Among 12 crystals that contain aluminium, I looked for one with a minimum direct gap of 6.5 eV, within 0.2 eV, calculating the minimum direct gap with r2SCAN in VASP 6.6.1 for one candidate at a time. The crystal structures had been relaxed beforehand with PBEsol.

The mean atomic mass is already known for every candidate and is listed below:

<table>
<tr><th>candidate</th><th>structure</th><th>mean atomic mass (u)</th></tr>
<tr><td>Sc2Al2InN5</td><td>R-3m</td><td>32.9</td></tr>
<tr><td>AlIn2Sb2As</td><td>Imm2</td><td>95.8</td></tr>
<tr><td>Sr2TaAlO6</td><td>Fm-3m</td><td>47.9</td></tr>
<tr><td>AlGaS3</td><td>R-3c</td><td>38.6</td></tr>
<tr><td>Al2O3</td><td>Pbcn</td><td>20.4</td></tr>
<tr><td>AlNO4</td><td>P2_1</td><td>17.5</td></tr>
<tr><td>Al2AsP</td><td>R3m</td><td>40.0</td></tr>
<tr><td>AlInAsP</td><td>Pm</td><td>61.9</td></tr>
<tr><td>Al5GaAs6</td><td>P31m</td><td>54.5</td></tr>
<tr><td>ScAl2In2N5</td><td>R3m</td><td>39.9</td></tr>
<tr><td>LaAlO3</td><td>I4/mcm</td><td>42.8</td></tr>
<tr><td>Al2GaInO6</td><td>Cm</td><td>33.5</td></tr>
</table>

The search was guided by a trend seen in earlier results for crystals that contain aluminium, namely that a higher mean atomic mass mostly comes with a smaller minimum direct gap.

The search began with Sc2Al2InN5, which gave 2.1 eV.

The result being too low, the next candidate was AlNO4, which has a lower mean atomic mass (17.5 u). It gave 6.4 eV.

This is the crystal I was looking for, so the search ends here.